**A target minimum direct gap: choosing among crystals that contain sulfur**

Here the search runs over crystals, not settings: 11 crystals that contain sulfur, each calculated in turn with LDA in Quantum ESPRESSO 7.5, until one has a minimum direct gap of 0.689 eV within 0.080 eV. All structures had first been relaxed with a separate method, r2SCAN.

The mean atomic mass of every candidate is already known:

```json
[
  {"candidate": "Zn2Pb2Se3S", "structure": "Pm", "mean atomic mass (u)": 101.77},
  {"candidate": "Ga2S3", "structure": "Cc", "mean atomic mass (u)": 47.13},
  {"candidate": "Pb3Se2S", "structure": "P-3m1", "mean atomic mass (u)": 135.27},
  {"candidate": "CaSO4", "structure": "Cmcm", "mean atomic mass (u)": 22.69},
  {"candidate": "HfP2S6", "structure": "Fdd2", "mean atomic mass (u)": 48.09},
  {"candidate": "Ag3AsS3", "structure": "R3c", "mean atomic mass (u)": 70.67},
  {"candidate": "BaCu2S2", "structure": "I4/mmm", "mean atomic mass (u)": 65.71},
  {"candidate": "ZnS", "structure": "R3m", "mean atomic mass (u)": 48.72},
  {"candidate": "SnS2", "structure": "Fd-3m", "mean atomic mass (u)": 60.94},
  {"candidate": "Cu2SiS3", "structure": "Cmc2_1", "mean atomic mass (u)": 41.89},
  {"candidate": "CoAsS", "structure": "Pca2_1", "mean atomic mass (u)": 55.30}
]
```

For crystals that contain sulfur, earlier results suggest that the minimum direct gap is mostly smaller when the mean atomic mass is higher. We let this guide the search.

1. Candidate one is Ga2S3, and its minimum direct gap is 1.613 eV.
2. Since the value is too high, the next candidate has a higher mean atomic mass: BaCu2S2 with 65.71 u, giving 0.411 eV.
3. A linear estimate from the last two results points to a mean atomic mass near 61.41 u. The closest remaining candidate is SnS2, at 60.94 u, which gives 1.087 eV.

After three runs, we stop. The results and the search rule point to a mean atomic mass between 60.94 u and 65.71 u for the wanted crystal. No candidate left untried has a value there. The nearest we found was 0.411 eV, for BaCu2S2.